At which share of Te replaced by P does the maximum gap near the Fermi level of Sb2Te3 (sheet) equal 0.765 eV, within 0.004 eV? AM05 calculations in SIESTA 5.4.2 are used to answer this. All structures used here had previously been relaxed with PBE. Runs are available at 0, 3.7, 8.33 and 16.67 % and at no intermediate or further settings.

At 0 %, the first calculation gives 0.689 eV.

The first run used a setting at one end of the available range, and the result was too low. Only settings on one side are therefore left, and 8.33 % was run next. It gave 0.764 eV. Since this is close enough to 0.765 eV, the search is complete.